Among 10 crystals that contain sulfur, which one reaches a mean nearest-neighbour distance of 2.582 Å, within 0.020 Å? We calculate the mean nearest-neighbour distance with PBEsol in VASP 6.6.1, candidate by candidate.

The mean atomic mass is available for all candidates:

\begin{tabular}{lrr}
\hline
candidate & structure & mean atomic mass (u) \\
\hline
Ge3Se2S & I4/mmm & 68.0 \\
Tl8Te3SeS4 & Cmm2 & 139.1 \\
AgHgS & Cmcm & 113.5 \\
BeAg2GeS4 & I-42m & 53.2 \\
Hf2SeS & Imm2 & 117.0 \\
HfP2S6 & Fdd2 & 48.1 \\
Ba2ZnWS6 & Fm-3m & 71.6 \\
Cd4TeSeS2 & R3m & 90.0 \\
Mg2Sn2Te3S & Pmmm & 87.6 \\
CaZnSeS & R3m & 54.1 \\
\hline
\end{tabular}

Among crystals that contain sulfur, a higher mean atomic mass mostly goes with a larger mean nearest-neighbour distance. Earlier results show this. It guides which candidate to try next. The search begins with BeAg2GeS4, which gives 2.235 Å. The last result is too low. So the next candidate has a higher mean atomic mass: Cd4TeSeS2, at 90.0 u. It gives 2.576 Å. That crystal meets the target of 2.582 Å. The search ends after two runs.